## Finding a crystal with a target maximum zone-centre phonon frequency without LO shift among crystals of three elements

The aim was to find, among 9 crystals of three elements, a crystal whose maximum zone-centre phonon frequency without LO shift is 421.52 cm⁻¹ to within 20.00 cm⁻¹. Each candidate was calculated separately using PET-OMat-S in UPET.

The table below gives the volume per atom of the candidates, taken from earlier calculations.

| candidate | volume per atom (Å³) |
|---|---|
| Na3TaS4 (I-43m) | 23.49 |
| Ni3PdSi4 (Pm) | 12.87 |
| InCu2Ag (P-3m1) | 16.58 |
| NbV4C5 (I4/mmm) | 9.59 |
| ZrHf2V (Imm2) | 20.56 |
| Ni2Cu2Ru (I4/mmm) | 11.90 |
| CrCoSb4 (P2/m) | 21.35 |
| Nb5CN4 (I4/m) | 11.17 |
| SiGe5N8 (R-3m) | 9.91 |

For crystals of three elements, previous results indicate that the volume per atom and the maximum zone-centre phonon frequency without LO shift tend to move in opposite directions: where the volume per atom is larger, the maximum zone-centre phonon frequency without LO shift is mostly lower. This informs the order of candidates.

The calculation for ZrHf2V, the first candidate, gives 197.58 cm⁻¹.

The value is too low. Moving to a smaller volume per atom, the next candidate was InCu2Ag, with 16.58 Å³, and it gave 194.17 cm⁻¹.

The result for InCu2Ag moved away from the target, against the rule of thumb, so the volume per atom is evidently not all that counts. Since the result is below the target, I chose a crystal with a smaller volume per atom, namely Nb5CN4 (11.17 Å³), which gave 692.87 cm⁻¹.

A linear estimate from the last two points places the target near a volume per atom of 14.11 Å³. The closest remaining candidate is Ni3PdSi4, at 12.87 Å³, which yielded 404.11 cm⁻¹.

This crystal is accordingly the one that was being looked for, and no further candidates need to be examined.